Question: which of the 16 crystals of space group Pmc2_1 has a density of 4.8 g/cm³, within 0.1 g/cm³? The density is calculated with PET-OMAD-S+D3(BJ) in UPET 0.3.1, one candidate at a time. Already available for all candidates is the mean atomic mass:

```
candidate,mean atomic mass (u)
TaNbO5,50.6
ZrHfPb2S6,87.6
YGaN2,46.7
W2SeS3,90.5
ZnBeS2,34.6
AlBN2,16.5
ScGaN2,35.7
Ga3AlN4,36.5
InAlN2,42.5
InAlSb2,96.3
ZnCd3Se4,89.8
AlInP2,50.9
Cs2SnPbI6,135.3
Ga3InN4,47.5
GaAlN2,31.2
GaInN2,53.1
```

Earlier results for crystals of space group Pmc2_1 show that those with a higher mean atomic mass mostly have a higher density. This guides the choice among the candidates.

First candidate: TaNbO5, with a density of 5.1 g/cm³. Above the target, so the choice moves to a lower mean atomic mass. YGaN2 (46.7 u) gives 5.6 g/cm³. The result for YGaN2 moved away from the target, against the rule of thumb. So mean atomic mass is not all that counts. The search continues. Since the last result is too high, the next candidate has a lower mean atomic mass: GaAlN2, at 31.2 u, giving 4.8 g/cm³. The result matches the target 4.8 g/cm³, so this is the crystal looked for. The search stops after three runs.